The question was at which pressure the lattice parameter c of Sr3HfTi2O9 (P4/mmm) reached 11.66 Å, within 0.02 Å. It was answered with PBE calculations in the unnamed plane-wave code. Runs were available for 0, 4, 8, 12 and 16 GPa, and only for these.

The run at 8 GPa came first and yielded 11.80 Å. The result up to this point was too high, and pressure usually shortens the lattice parameters. The search accordingly moved to 16 GPa, where the value was 11.66 Å. This lay close enough to 11.66 Å, and the search was ended after two runs.